Using r2SCAN in GPAW, we look for the biaxial strain in the (001) plane at which SiGe (Pmma) reaches a band gap of 0.48 eV, allowing 0.01 eV either way. We relaxed the structures with PBE first and then ran the calculations on them. The available settings are -1, -0.5, 0, +0.5 and +1 %, and no others can be run.

We start at 0 % and get 0.54 eV. The value is too high, but one run does not show the direction. We try +1 % next and get 0.57 eV. That moved away from the target, so we switch to the other side and try -1 %. The result is 0.48 eV. This is close enough to the target of 0.48 eV, which ends the search after three runs.

The table below collects every run from this page, in the order they were made.

| strain (%) | band gap (eV) |
|---|---|
| 0 | 0.54 |
| 1 | 0.57 |
| -1 | 0.48 |